Calculations with r2SCAN+D4 in VASP 6.6.1 are used to search 16 crystals that contain selenium for an effective hole mass of 0.511 mₑ, within 0.030 mₑ. One candidate is calculated at a time. Earlier calculations provide the band gap for each candidate. These values are given in the following table.

```
candidate         band gap (eV)
Al4TeSeS2 (P3m1)           0.78
Sb2Te2Se (R3m)             0.48
InBiSe3 (R3m)              1.07
Be4CdSe2S3 (R3m)           2.54
InSbSe3 (R3m)              0.68
Mg4CdSe2S3 (R3m)           2.81
Zn4CdSe2S3 (R3m)           1.82
Sb2TeSeS (Pm)              0.63
MgZn3Se4 (P3m1)            2.10
Bi4SeS3Cl4 (Pm)            2.13
BiSeCl (Pnma)              1.97
Si2SeS3 (P-3m1)            1.34
Ga2SeS (R3m)               1.71
MgCd2Te2Se (Cm)            1.57
Si4Se7S (P3m1)             0.76
Ga2SeS (P6_3mc)            1.70
```

For crystals that contain selenium, earlier results indicate that the effective hole mass is mostly larger where the band gap is larger. This trend is used to select the next candidate. The search begins with Al4TeSeS2. Its effective hole mass is calculated as 0.312 mₑ. The result lies below the target, so Si2SeS3 is taken next because of its larger band gap of 1.34 eV. It gives 0.502 mₑ. This is the crystal that was sought, and the search ends.